**Adjustment of biaxial strain in its plane to set the band gap of InGeBiTe4 (single layer)**

Target: band gap of InGeBiTe4 (single layer) equal to 0.469 eV ± 0.004 eV, varying the biaxial strain in its plane. Method: PBE, run in FLEUR. Only the settings -1, 0, +0.5 and +1 % can be computed.

The first run, at 0 %, gives 0.449 eV.
The value falls short of the target, and the direction of the dependence is not yet known. A second run at +1 % gives 0.490 eV.
Assuming a straight line through the last two results, the target lies near +0.49 %. The run is made at the closest available setting, +0.5 %, and gives 0.470 eV.
The deviation from 0.469 eV is within the tolerance. The search is complete after three runs.